### The effective hole mass of ZnBe2F6 (C222) as a function of biaxial strain in the (001) plane

Goal: an effective hole mass of 3.69 mₑ for ZnBe2F6 (C222), within 0.01 mₑ, by choice of biaxial strain in the (001) plane. The runs are done with PBEsol in GPAW. These calculations start from structures relaxed with r2SCAN. The calculations can be set up for the following settings and no others: 0, +0.8, +1.6 and +2.4 %.

We start at +1.6 % and obtain 3.82 mₑ.

Since the value is too high and the direction is unknown, we try +2.4 %. This gives 3.98 mₑ.

Fitting a straight line to the last two results puts the target near +0.95 %. The run at +0.8 %, the nearest setting, gives 3.73 mₑ.

The last step went the right way but not far enough. The next run, at 0 %, gives 3.67 mₑ.

Both neighbouring settings, 0 % and +0.8 %, miss the tolerance, although the target of 3.69 mₑ lies between their results. The search therefore reports 0 % as the closest, with 3.67 mₑ. Interpolating linearly between the two results gives an estimate of about +0.27 %.